Search among crystals of space group Fm-3m by shear modulus

This section searches 13 crystals of space group Fm-3m for one with a shear modulus of 32.30 GPa, within 4.00 GPa, calculating one candidate at a time with PBEsol in VASP.

Earlier calculations give the following values of volume per atom for the candidates.

```
candidate   volume per atom (Å³)
Sr2RuH6                     11.8
CsKMg2F6                    13.7
Rb3Bi                       44.3
K3Na                        60.4
SrMgTi2O6                   11.4
HfZn3                       15.4
Ba2ZrPbO6                   15.2
TaAlPb2O6                   12.0
Cs2InAgBr6                  32.5
Cd6Mo                       20.9
Na3Au                       23.6
K3Sb                        37.0
Cs2SiF6                     19.1
```

Among crystals of space group Fm-3m, a larger volume per atom has mostly gone with a lower shear modulus in earlier results, and the search uses this as a guide.

First comes CsKMg2F6, whose shear modulus comes out as 44.21 GPa. The next candidate, Cs2SiF6, has a larger volume per atom (19.1 Å³), as the last result was too high. It gives 7.10 GPa. Next is HfZn3, with a volume per atom of 15.4 Å³, closest among the remaining candidates to the estimate of 15.4 Å³ from a straight line through the last two results. It gives 32.94 GPa. With this crystal found, the search is complete after three runs.